## Screening crystals that contain calcium for a target maximum zone-centre phonon frequency without LO shift

Of 14 crystals that contain calcium, the aim was to identify one with a maximum zone-centre phonon frequency without LO shift of 194 cm⁻¹, to within 20 cm⁻¹. The maximum zone-centre phonon frequency without LO shift was obtained with MACE-MPA-0 in MACE, candidate by candidate. The table below lists the mean nearest-neighbour distance of the candidates, as obtained in earlier calculations.

```
candidate	mean nearest-neighbour distance (Å)
CaMgTi2P4 (P4/mmm)	2.61
Ca6As2TeC (P4/mmm)	2.92
CsCa4AsO3 (P-6m2)	2.42
CaPbO2 (P-6m2)	2.49
CaZnAl8Co2 (Cmmm)	2.50
Ca2ZrTaO6 (P4/mmm)	2.19
BaCaSn2O6 (P4mm)	2.18
CaZn5O6 (P31m)	2.02
CaHfPb2O6 (P4mm)	2.17
CaAlCdSi2 (P3m1)	2.69
SrCaTi2O6 (I-42m)	2.09
BaCaZr2O6 (Amm2)	2.18
CaPt2 (cubic Laves)	2.88
Ca2ScTaO6 (I4/m)	2.10
```

Earlier results for crystals that contain calcium showed that those with a larger mean nearest-neighbour distance mostly had a lower maximum zone-centre phonon frequency without LO shift, and this guided the choice of candidates.

Starting with CaPbO2, the maximum zone-centre phonon frequency without LO shift was found to be 412 cm⁻¹.

As the result lay above the target, CaPt2 was taken next for its larger mean nearest-neighbour distance of 2.88 Å, and it gave 202 cm⁻¹.

With 202 cm⁻¹, CaPt2 met the target, and the search ended after two runs.